Among 11 crystals that contain sodium, one with a minimum direct gap of 6.609 eV ± 0.300 eV is to be found. HSE06@PBE calculations in GPAW 26.7.0 are made for one candidate at a time. All structures had been relaxed beforehand, with PBE.

Known values of mean atomic mass for all candidates are given in the following table.

| candidate | mean atomic mass (u) |
|---|---|
| NaLaPb2O6 (I-42m) | 67.23 |
| NaGe2N3 (Cmc2_1) | 35.05 |
| NaNO3 (R3m) | 17.00 |
| Na2SO4 (Fddd) | 20.29 |
| RbNaHI (P4mm) | 59.09 |
| K2NaGaP2 (Ibam) | 38.81 |
| NaBr (CsCl type) | 51.45 |
| NaLiP2F12 (R-3m) | 19.99 |
| Cs2NaYF6 (Fm-3m) | 49.17 |
| Na2CO3 (P6_3/mmc) | 17.66 |
| KNaNbSbO6 (F-43m) | 37.27 |

Among crystals that contain sodium, a higher mean atomic mass has mostly been found together with a smaller minimum direct gap in earlier results. The choice of the next candidate was guided by this. For NaLiP2F12, the first candidate, a minimum direct gap of 9.598 eV is calculated. With the result above the target, K2NaGaP2 is calculated next, as its mean atomic mass of 38.81 u is higher. This yields 2.006 eV. Since the value is too low, a lower mean atomic mass is looked for. Na2SO4 (20.29 u) is chosen and gives 6.787 eV. The search is complete at this point. The crystal sought is this one, found after three runs.